The minimum direct gap of K2PtCl6 (Fm-3m) should come to 3.016 eV (tolerance 0.010 eV). The biaxial strain in the (001) plane is varied, and each setting is calculated with HSE06 in VASP 6.6.1. Relaxation of the structures was done separately, with r2SCAN, before the runs listed here. The available settings are -2.25, -1.5, -0.75 and 0 %, and no others can be run.

Run 1, at 0 %, yields 3.155 eV. Too high on the first run, which already used an extreme setting. The remaining choices all lie on one side. Trying −0.75 %: 3.103 eV. On a linear estimate the target lies at about −2.00 %. The closest setting that can be run is −2.25 %: 2.992 eV. Between −2.25 % and −0.75 % the value must cross the target. At −1.5 % the result is 3.049 eV. Neither −2.25 % nor −1.5 % comes within the tolerance, though 3.016 eV lies between their results and no setting lies between them. Nearest: −2.25 %, with 2.992 eV. Drawing a straight line between the results gives about −1.93 %.